Lattice parameter c of SrSbP (P4/nmm) as a function of share of P replaced by Bi

At which share of P replaced by Bi does the lattice parameter c of SrSbP (P4/nmm) come to 9.10 Å, within 0.04 Å? Calculations with PBEsol in VASP 6.6.1 are used to answer this. Only the following settings can be computed: 0, 25, 50, 75 and 100 %.

Starting at 0 %, the result is 8.73 Å. Starting from an extreme setting gave a value that is too low. That leaves settings on one side only, and the next run, with 50 %, gives 9.12 Å. This run is within the tolerance. No further settings are tried. From interpolation between the calculated points, 9.10 Å corresponds to roughly 47.4 %.